This search covers 10 crystals of three elements and looks for a band gap of 3.807 eV within 0.300 eV, using GLLB-SC as implemented in GPAW for one candidate after another. We did not relax the structures again here. They come from an earlier relaxation with r2SCAN. We have the mean atomic mass for all candidates in hand. Here it is.

| candidate | structure | mean atomic mass (u) |
|---|---|---|
| Ge3Sn3N8 | R-3m | 49.01 |
| In2CdSe4 | I-4 | 93.99 |
| K3PCl6 | Fm-3m | 36.10 |
| Si3Ge3N8 | C2 | 29.59 |
| Si8Ge3Sn | C2 | 46.77 |
| ZrPN3 | Amm2 | 32.84 |
| Ge2SiN4 | P2_1/m | 32.77 |
| ZrSi3O8 | Fmm2 | 25.29 |
| W3MoO12 | I4mm | 52.47 |
| Si3GeO8 | P-4 | 23.74 |

Earlier results tell us that for crystals of three elements, the band gap is mostly smaller when the mean atomic mass is higher. That guides the choice here. The first candidate is W3MoO12. Its band gap comes out as 1.808 eV. Too low. The next candidate is ZrPN3, with a lower mean atomic mass of 32.84 u, and it gives 2.125 eV. That is too low, so next we take a crystal with a lower mean atomic mass: Si3GeO8, whose mean atomic mass is 23.74 u. It gives 9.024 eV. Drawing a straight line through the last two points, we expect the target near a mean atomic mass of 30.62 u. So we take Si3Ge3N8 (29.59 u) and get 4.760 eV. Fitting a straight line to the last two results gives an estimated mean atomic mass of 30.90 u. Ge2SiN4, at 32.77 u, is the best match left. It yields 4.699 eV. End of search, five runs in total. To reach 3.807 eV, the crystal would need a mean atomic mass between 32.77 u and 32.84 u, as both the results and the search rule indicate. None of the remaining untried candidates lies there. The closest value we obtained was 4.699 eV, for Ge2SiN4.